The task is to find which of 11 crystals that contain sodium has a shear modulus of 73.2 GPa, within 3.0 GPa. The shear modulus is calculated for one candidate at a time with MACE-MPA-0 in MACE 0.3.16.

The table below lists the formation energy of each candidate, taken from earlier calculations.

| candidate | structure | formation energy (eV/atom) |
|---|---|---|
| Cs4NaLi3Si2O8 | P1 | −2.2332 |
| NaPt2S3 | R-3m | −0.6150 |
| Na3Ta2NbO9 | P-3m1 | −2.7192 |
| Na2LaLuS4 | C2/m | −1.8417 |
| Na2AgI3 | P-3m1 | −1.0303 |
| NaBi3 | Cu3Au type | −0.1535 |
| KNa2PS4 | I-42m | −0.9339 |
| NaLiNb2O6 | Cmmm | −2.5461 |
| NaLi2C3N3O3 | Cm | −1.1011 |
| NaYZr2O6 | Fm-3m | −3.0006 |
| NaScZr2O6 | Fm-3m | −2.7769 |

Within crystals that contain sodium, earlier results associate a higher formation energy mostly with a lower shear modulus, which guides the choice. Cs4NaLi3Si2O8 is calculated first. Its shear modulus is 15.6 GPa. The result is too low. The next candidate therefore has a lower formation energy: NaYZr2O6, at −3.0006 eV/atom, which gives 73.3 GPa. This meets the target within the tolerance, and the crystal sought is thus identified.